### Thickness of a film with (10-10) faces as a means of setting the band gap of InSb (wurtzite)

We determine the thickness of a film with (10-10) faces at which the band gap of InSb (wurtzite) reaches 1.1 eV to within 0.1 eV, using LDA calculations in Quantum ESPRESSO. The search is restricted to the discrete settings 3.9, 7.9, 11.8 and 15.7 Å.

Starting at 11.8 Å, we obtain 0.5 eV. This falls short of the target, and a single run does not indicate the direction of change, so a second run is performed at 7.9 Å, giving 0.6 eV.

Although the last step approached the target, it fell short, so a run further on, at 3.9 Å, is made. This yields 1.1 eV. The result agrees with 1.1 eV to within the tolerance, so the search ends here, after three runs in total.